To find an electron affinity of 3.0 eV within 0.1 eV among 10 films that contain nitrogen, the candidates are calculated one by one with HSE06@PBE in GPAW 26.7.0. Before these calculations, all structures were relaxed with PBEsol. Earlier calculations provide the band gap for all candidates. These values are collected below.

| candidate | crystal structure | film | band gap (eV) |
|---|---|---|---|
| GaAl3N4(010) | Cm | 6.3 Å | 3.834 |
| AlN(110) | zinc blende | 13.9 Å | 4.004 |
| Sr2CN2Cl2(100) | C2/m | 14.3 Å | 4.434 |
| AlGaInN3(010) | Cm | 9.7 Å | 2.366 |
| CsCNO(100) | Pnma | 7.8 Å | 5.645 |
| Ca3BN3(110) | P4/mmm | 5.0 Å | 1.840 |
| Ga5InN6(10-10) | P31m | 9.7 Å | 2.640 |
| InAlN2(110) | I-42d | 8.3 Å | 1.992 |
| ZnGeN2(010) | Pna2_1 | 9.6 Å | 3.002 |
| Mg2BeSi3N6(110) | – | 10 Å, Be at the surface | 4.194 |

Within films that contain nitrogen, earlier results link a larger band gap to a smaller value of electron affinity in most cases. The candidates are chosen accordingly.

The calculation for ZnGeN2(010), taken first, yields 4.0 eV. Too high a value calls for a larger band gap, so AlN(110) (4.004 eV) follows. It gives 2.6 eV. The last two results, joined by a straight line, point to a band gap of about 3.718 eV. GaAl3N4(010), with 3.834 eV, is the closest remaining candidate and gives 2.9 eV. With this result the search for a crystal matching 3.0 eV is complete.